To find the biaxial strain in the (0001) plane giving NbN (NiAs type) a volume per atom of 10.535 Å³ (tolerance 0.020 Å³), a series of PBEsol calculations was carried out in VASP 6.6.1. Results can only be obtained for -1, -0.5, 0, +0.5 and +1 %.

Starting at -1 %, the result is 10.273 Å³.

At this stage the result is too low. It is known that stretching a crystal usually gives it more volume, so the search moved to 0 %, which gave 10.423 Å³.

Still short of the target, though in the right direction. Going further, to +0.5 %, gives 10.499 Å³.

The change was in the right direction but insufficient. At +1 %, further along, the result is 10.575 Å³.

No available setting reaches 10.535 Å³ within the tolerance. The adjacent settings +0.5 % and +1 % give results on either side of it. Setting +0.5 % is the closer, with 10.499 Å³, and a linear estimate between the two gives about +0.74 %.

All runs described above are listed below in the order in which they were carried out.

\begin{tabular}{lr}
\hline
strain (\%) & volume per atom (Å³) \\
\hline
-1 & 10.273 \\
0 & 10.423 \\
0.5 & 10.499 \\
1 & 10.575 \\
\hline
\end{tabular}